The task was to find the biaxial strain in the (0001) plane at which the band gap of LaAl2BiO6 (R32) reached 2.700 eV, within 0.008 eV. This was answered with calculations using LDA in VASP. The crystal structures had been relaxed beforehand with r2SCAN. Calculations were possible only at -1, 0, +1 and +2 %, so the search was restricted to these settings.

The first run, at 0 %, gave 2.652 eV. The value was below the target. Since a single run gave no direction, we tried +2 % next, which gave 2.535 eV. A linear estimate from the last two runs put the target at about -0.8 %, so we ran at -1 %, the closest setting available. It gave 2.697 eV. The value fell within the tolerance around the target of 2.700 eV, which ended the search.